Search among crystals that contain gallium for a target maximum zone-centre phonon frequency without LO shift

Objective: a maximum zone-centre phonon frequency without LO shift of 645 cm⁻¹ ± 20 cm⁻¹ among 13 crystals that contain gallium. Method: PET-MAD-S 1.6 in UPET 0.3.1, one candidate per run. Earlier calculations give the following values of volume per atom for the candidates.

```
candidate           volume per atom (Å³)
Ga2InHg3C3 (P-62m)                 17.79
AlGa2SbP2 (I-4m2)                  23.00
Ga5In3Sb8 (P3m1)                   31.20
AlGa4BiN6 (P3m1)                   12.48
Sc2Ga3Sb5 (Imm2)                   31.76
Al3GaInN5 (R3m)                    11.62
Ga3In3Sb5P (Pm)                    30.29
GaIn3Se4 (Cmmm)                    24.62
LiGa2Pd (Heusler)                  14.31
GaInAsN (Pm)                       18.81
GaInSe3 (P6_3/mmc)                 24.89
AlGaAg2O4 (P-3m1)                  11.50
GaInP2 (P-4m2)                     22.87
```

Earlier results for crystals that contain gallium show that those with a larger volume per atom mostly have a lower maximum zone-centre phonon frequency without LO shift. This guides the choice of candidates. The search begins with GaInP2, for which the result is 341 cm⁻¹. Below target. The next candidate, LiGa2Pd, has a smaller volume per atom of 14.31 Å³ and returns 354 cm⁻¹. The value falls short of the target. Next is AlGaAg2O4, which has a smaller volume per atom (11.50 Å³). Result: 741 cm⁻¹. A straight line through the two latest points meets the target near a volume per atom of 12.20 Å³, so AlGa4BiN6 (12.48 Å³) is chosen. Result: 731 cm⁻¹. Search closed without a match. From the results so far and the rule guiding the search, the wanted crystal should have a volume per atom between 12.48 Å³ and 14.31 Å³, yet none of the untried candidates falls in that range. The closest result was that of AlGa4BiN6, at 731 cm⁻¹.